The search covers 11 crystals that contain silver for a minimum direct gap of 2.190 eV ± 0.100 eV. Each candidate is calculated separately with r2SCAN+D3(BJ) in VASP. Before the calculations, each structure was relaxed with PBEsol. The candidates, with their known mean atomic mass:

```
candidate,structure,mean atomic mass (u)
Cs2InAgCl6,Fm-3m,70.1
LiAgH2O2,Pma2,24.8
Ag2O,Pn-3m,77.2
Rb2InAgCl6,Fm-3m,60.6
LaAgF4,P-6m2,53.8
KAg2SbTe4,I-42m,110.9
InAgO2,R-3m,63.7
Li2AgCl3,Immm,38.0
LaAgNCl,R3m,74.1
K5AgTe3,P-62m,76.2
AgBiO2,C2/m,87.2
```

For crystals that contain silver, earlier results link a higher mean atomic mass to a smaller minimum direct gap in most cases. This trend guides which candidate comes next.

First run: LaAgF4, giving 3.136 eV. The result is above target. Next is LaAgNCl, with a higher mean atomic mass of 74.1 u, giving 2.774 eV. From a straight line through the last two points, the target lies at a mean atomic mass of roughly 106.8 u. KAg2SbTe4, with 110.9 u, comes closest and gives 0.440 eV. Estimating linearly, the target corresponds to a mean atomic mass of about 83.3 u. AgBiO2, at 87.2 u, is run next and gives 2.247 eV. With this result inside the tolerance, this crystal is the answer. The search ends.